# Tuning the effective hole mass of W4Se3S5 (Pm) by biaxial strain in the (001) plane

A series of LDA calculations in VASP was undertaken to establish the biaxial strain in the (001) plane at which the effective hole mass of W4Se3S5 (Pm) lies within 0.006 mₑ of 0.679 mₑ. Prior to these calculations, the crystal structures had been relaxed with r2SCAN+D3(BJ). Only the settings 0, +1, +2 and +3 % are open to calculation in the present work.

The initial run was made at 0 % and produced 0.761 mₑ. The first run used the setting at one end of the range, and its value came out too high. That leaves only the settings on one side, so +1 % is tried next. It gives 0.716 mₑ. A linear estimate from the last two results places the target at about +1.8 %. The run was made at +2 %, the closest setting available, and yielded 0.678 mₑ. The result is within the tolerance, so no further runs are required.